Aim: the biaxial strain in its plane that brings the band gap of HfTiS4 (single layer) to 0.64 eV, within 0.01 eV. Method: PBEsol in VASP. The geometries had been relaxed with PBE before I ran these calculations. The set of settings I can compute is fixed to 0, +1, +2 and +3 %, and no other setting can be checked.

I start at +2 %. The result is 0.58 eV. This is too low. With only one run, I cannot tell which way to go, so I try +3 % next. It gives 0.64 eV. The result lies within the tolerance. I end the search after two runs.